**A search of crystals of three elements by band gap**

Among 14 crystals of three elements, I searched for one with a band gap of 3.182 eV, within 0.300 eV. The calculations used HSE06@PBE in GPAW, one candidate per run. The structures were not relaxed with the method used here. That step was done with r2SCAN. The mean atomic mass is already known for each candidate. Here it is:

```
candidate  structure  mean atomic mass (u)
Ca3SnSe4        Pmmm                 69.35
GaPO4            I-4                 27.45
Li6BiSb       P4/mmm                 46.55
CaBiO3        P2_1/c                 59.41
GaAlAs2        P-4m2                 61.64
Cd2TeSe        F-43m                107.85
Sr2ZnP2       I4/mmm                 60.51
HfSn3O8        I-42m                 55.22
HfSiO4        I4_1md                 45.10
CaSnF6         Fm-3m                 34.10
Mg3ZnF8         Immm                 24.19
InAlSb2          R3m                 96.33
BeSiN2        Pmn2_1                 16.28
Ca2SiO4       I4/mmm                 24.61
```

The choice was guided by earlier results for crystals of three elements. In those, a higher mean atomic mass mostly came with a smaller band gap.

I started with HfSiO4, which gives 5.289 eV. Too high, so I picked GaAlAs2, whose mean atomic mass is higher at 61.64 u. Its result is 1.768 eV. The last two results, on a straight line, reach the target at a mean atomic mass near 55.00 u. Among the candidates left, HfSn3O8 is nearest with 55.22 u. It comes out at 3.391 eV. That settles it, after three runs in total.